I wanted to know at which share of Fe replaced by Pt the lattice parameter c of Fe5CoRh4 (P4/m) reaches 2.9653 Å, within 0.0030 Å. I answered this with calculations using MACE-MPA-0 in MACE. The answer has to come from runs at 0, 6.67, 10 and 20 %, as I cannot run at any other setting.

I started at 20 %, which gives 2.8686 Å. My first run used a setting at one end of the range, and its value came out too low. That leaves only the settings on one side, so I ran 6.67 % next. It gives 2.9650 Å. I accepted this value, since it lies within the tolerance, and made no further runs.